## Looking through films with (110) faces to match a required electron affinity

The question was which of 9 films with (110) faces would reach an electron affinity of 3.827 eV, to within 0.100 eV. To answer it, the electron affinity was calculated for one candidate after another with HSE06@PBE, using GPAW 26.7.0. The atomic positions and cell shapes came from an earlier relaxation with PBE. The table below lists the band gap of each candidate, taken from earlier calculations.

```
candidate    crystal structure              film  band gap (eV)
SnC(110)           zinc blende   7.2 Å, H-capped           2.86
K2SiF6(110)              Fm-3m             8.8 Å           8.76
CaSO4(110)               F-43m             9.1 Å           5.76
LiBO2(110)               I-42d             4.5 Å           6.66
SiC(110)           zinc blende  12.3 Å, H-capped           2.75
Ca3BN3(110)             P4/mmm             7.6 Å           1.86
GaP(110)           zinc blende             5.8 Å           1.14
ZnSe2(110)                Pa-3             9.0 Å           1.72
ZnO(110)           zinc blende             4.9 Å           3.13
```

Since earlier results for films with (110) faces mostly paired a larger band gap with a smaller electron affinity, this was used to decide which candidate to try.

1. First, K2SiF6(110) was calculated, giving an electron affinity of 1.366 eV.
2. This was too low, so a crystal with a smaller band gap was chosen next: ZnO(110), whose band gap was 3.13 eV. It gave 4.279 eV.
3. The value was too high. The next candidate therefore had a larger band gap: CaSO4(110), with 5.76 eV, which gave 2.224 eV.

In total, three runs were made. Judging from the results and the rule used for the search, the band gap of the wanted crystal was expected to lie between 3.13 eV and 5.76 eV. None of the remaining candidates had a band gap in this range, so the search ended there. The closest value had been 4.279 eV, obtained for ZnO(110).